## Minimum direct gap of Na2SiO3 (Cmc2_1) as a function of biaxial strain in the (010) plane

The aim is to find the biaxial strain in the (010) plane at which the minimum direct gap of Na2SiO3 (Cmc2_1) reaches 4.11 eV, within 0.01 eV. This is determined by calculations with PBEsol in GPAW. The setting can take only the values -2.4, -1.2, 0, +1.2 and +2.4 %, and no others are available for calculation.

The initial run is made at 0 % and gives 4.23 eV. The result exceeds the target, but one run does not indicate the direction of change. A second run at +1.2 % gives 4.17 eV. A linear estimate from the last two runs places the target near +2.4 %. The closest available setting is +2.4 %, which gives 4.10 eV. This satisfies the tolerance. In total the search comprised three runs.